Sought: the share of In replaced by Al that gives In4AsP3 (I2_12_12_1) a volume per atom of 26.54 Å³, within 0.30 Å³. All runs were made with PBE in the unnamed code. No settings other than 0, 12.5, 62.5, 87.5 and 100 % were considered in the calculations.

The value obtained in the first run, at 0 %, is 27.19 Å³. The extreme setting used first gave too high a value. Consequently, only the settings on one side were left to be tried, and the run with 12.5 % followed, yielding 26.37 Å³.

The target 26.54 Å³ is thereby reached within the tolerance, and no further runs were made. An interpolation between the runs gives about 9.9 % for exactly 26.54 Å³.